Among 16 crystals that contain sulfur, we look for one with a minimum direct gap of 4.437 eV, within 0.100 eV. We calculate candidates one by one with r2SCAN in VASP. The table lists the mean atomic mass of each candidate, which we already know.

```json
[
  {"candidate": "ZnAlGaS4", "structure": "I-4", "mean atomic mass (u)": 41.5},
  {"candidate": "Zn2GaAgS4", "structure": "Pmn2_1", "mean atomic mass (u)": 54.6},
  {"candidate": "HfTiPt2S8", "structure": "C2/m", "mean atomic mass (u)": 72.7},
  {"candidate": "SnSeS", "structure": "I2_12_12_1", "mean atomic mass (u)": 76.6},
  {"candidate": "ZnPbS2", "structure": "P3m1", "mean atomic mass (u)": 84.2},
  {"candidate": "Sr2CaS3", "structure": "P-3m1", "mean atomic mass (u)": 51.9},
  {"candidate": "Ga4CdAs4S", "structure": "R3m", "mean atomic mass (u)": 72.3},
  {"candidate": "Cd5HgSe2S4", "structure": "P3m1", "mean atomic mass (u)": 87.4},
  {"candidate": "La2Se2S", "structure": "P-6m2", "mean atomic mass (u)": 93.6},
  {"candidate": "Cs6S2ICl", "structure": "P-6m2", "mean atomic mass (u)": 102.4},
  {"candidate": "Mg2Zn3HgS6", "structure": "P3m1", "mean atomic mass (u)": 53.1},
  {"candidate": "Rb2LiVS4", "structure": "Fddd", "mean atomic mass (u)": 44.6},
  {"candidate": "BeS", "structure": "P4_2/mnm", "mean atomic mass (u)": 20.5},
  {"candidate": "Cd4SeS3", "structure": "P3m1", "mean atomic mass (u)": 78.1},
  {"candidate": "Mg5SeS4", "structure": "I-4m2", "mean atomic mass (u)": 32.9},
  {"candidate": "Mg3ZnS4", "structure": "P3m1", "mean atomic mass (u)": 33.3}
]
```

Among crystals that contain sulfur, a higher mean atomic mass mostly goes with a smaller minimum direct gap, according to earlier results. This guides our next pick.

For Sr2CaS3, our first candidate, the minimum direct gap is 3.436 eV. Too low. A lower mean atomic mass should help, so we try Mg5SeS4 (32.9 u) and get 3.731 eV. Since the value lies below the target, we move to a lower mean atomic mass and take BeS, at 20.5 u. It yields 4.391 eV. This is the crystal we are looking for, so the search stops here.